To identify, among 11 crystals of space group Amm2, a crystal with a maximum zone-centre phonon frequency without LO shift of 241.04 cm⁻¹ to within 20.00 cm⁻¹, PET-OMat-S calculations in UPET are carried out for one candidate after another.

The mean nearest-neighbour distance of every candidate is already known from previous calculations. The values are as follows.

```
candidate   mean nearest-neighbour distance (Å)
VWB2                                       2.06
Cu5AuSn2                                   2.66
Zr3TiN2                                    2.19
NbFePb2O6                                  2.05
Mn3Pt2Re3                                  2.55
ZrHf2Cr3N6                                 2.10
TaMnFe                                     2.47
Au4SiPbP4                                  2.37
Co4NiPd3                                   2.53
HfWO5                                      1.93
PdRuSi                                     2.39
```

The choice is guided by earlier results for crystals of space group Amm2, in which the maximum zone-centre phonon frequency without LO shift is mostly lower where the mean nearest-neighbour distance is larger.

Starting with Cu5AuSn2, one obtains a maximum zone-centre phonon frequency without LO shift of 197.63 cm⁻¹.

As the result falls short of the target, the next candidate should have a smaller mean nearest-neighbour distance. Mn3Pt2Re3, with 2.55 Å, yields 245.09 cm⁻¹.

This is the crystal that was sought, and the search ends after two runs.